One at a time, 8 films that contain gallium are calculated with PBEsol in VASP 6.6.1 until one gives an ionisation energy of 5.251 eV within 0.070 eV.

Previously calculated values of the mean nearest-neighbour distance for all candidates are collected in the table that follows.

```
candidate         crystal structure                    film  mean nearest-neighbour distance (Å)
Ga5As3P2(110)                     –  10 Å, P at the surface                                 2.40
GaBSO2(010)                    Ima2                  13.5 Å                                 1.66
GaSb(110)                         –  9 Å, Sb at the surface                                 2.64
LaGaO3(11-20)                  R-3c                  11.1 Å                                 2.02
Ga5SbAs4(010)                    Cm                   8.2 Å                                 2.46
Al2Ga3Sb4As(100)               Imm2                   4.3 Å                                 2.56
AlGaSbAs(11-20)                   –  8 Å, Sb at the surface                                 2.47
AlGa2P2N(100)                  Imm2                   5.4 Å                                 2.11
```

Among films that contain gallium, a larger mean nearest-neighbour distance has mostly gone with a lower ionisation energy in earlier results. The choice of candidates follows this trend. Starting with AlGaSbAs(11-20) yields 4.578 eV. Next is AlGa2P2N(100), whose mean nearest-neighbour distance of 2.11 Å is smaller. Its result is 4.988 eV. A smaller mean nearest-neighbour distance is needed, and LaGaO3(11-20) (2.02 Å) is calculated next, returning 6.284 eV. The search concluded without a match. Based on the results obtained and the rule guiding the selection, the desired crystal should have a mean nearest-neighbour distance between 2.02 Å and 2.11 Å, yet none of the remaining untried candidates falls within this range. The closest computed value, 4.988 eV, was found for AlGa2P2N(100).